Using EAM in LAMMPS 22 Jul 2025, we searched for the biaxial strain in the (010) plane at which the volume per atom of TaW6 (Fmmm) equalled 15.98 Å³ within 0.04 Å³. Calculations were limited to the settings -2, -1, 0, +1 and +2 %.

The search started with a run at -2 %, which gave 15.71 Å³. The result so far was too low. Since stretching a crystal usually gives it more volume, the next run used -1 %, which gave 15.91 Å³. Moving the right way but not far enough, we took a further step to 0 %. It gave 16.10 Å³. The runs for -1 % and 0 %, neighbours among the available settings, lay on either side of 15.98 Å³. Both were outside the tolerance, so no setting was found. The nearer result was 15.91 Å³ for -1 %. Along a straight line between the two results, the target would have been reached at about -0.6 %.